Screening single layers by electron affinity

Which of 13 single layers has an electron affinity of 3.94 eV, within 0.10 eV? We answer this by calculating the electron affinity with r2SCAN in VASP 6.6.1, one candidate after the other.

The table below lists the band gap of every candidate, as known from earlier calculations.

<table>
<tr><th>candidate</th><th>band gap (eV)</th></tr>
<tr><td>MnBr2</td><td>2.678</td></tr>
<tr><td>GeSnS4</td><td>1.300</td></tr>
<tr><td>Sc6Te4Se4S</td><td>0.815</td></tr>
<tr><td>AuI</td><td>2.271</td></tr>
<tr><td>Sc4Te3Se3</td><td>0.811</td></tr>
<tr><td>Bi2S2O</td><td>2.294</td></tr>
<tr><td>TlBr</td><td>3.549</td></tr>
<tr><td>HfSnS4</td><td>0.724</td></tr>
<tr><td>HfSe3</td><td>0.818</td></tr>
<tr><td>CdPSe3</td><td>1.393</td></tr>
<tr><td>In2Sb4Te3Se6</td><td>0.438</td></tr>
<tr><td>NiBr2</td><td>1.783</td></tr>
<tr><td>Mo2TeSe3</td><td>1.408</td></tr>
</table>

To choose the next candidate, the workflow relies on earlier results for single layers: in these, a larger band gap mostly comes with a smaller electron affinity.

The first candidate is HfSe3, and its electron affinity comes out as 4.75 eV.

The target lies below this result, so the search continues with CdPSe3, which has a larger band gap of 1.393 eV. It yields 4.73 eV.

Too high, so we choose a larger band gap. The next candidate is NiBr2 (1.783 eV), which gives 4.90 eV.

Against the rule of thumb, NiBr2 takes us further from the target. Clearly other factors matter besides the band gap, so the search continues. Since the value is too high, we pick MnBr2, whose band gap is larger at 2.678 eV. The calculation gives 3.88 eV.

That settles it after four runs: this crystal is the one we were looking for.